The biaxial strain in the (001) plane giving a volume per atom of 17.175 Å³ ± 0.040 Å³ for LiCl (rock salt) is sought. Runs are made with PBEsol in GPAW. The available settings are limited to 0, +1.2, +2.4 and +3.6 %.

Run 1, at 0 %: 16.318 Å³. Because stretching a crystal usually gives it more volume, and the value obtained so far is too low, the search was moved to +1.2 %. This run gave 16.593 Å³.

A straight line through the last two runs reaches the target at about +3.7 %. The nearest available setting, +3.6 %, gives 17.157 Å³. The value is within the tolerance, and the search was stopped here, after three runs.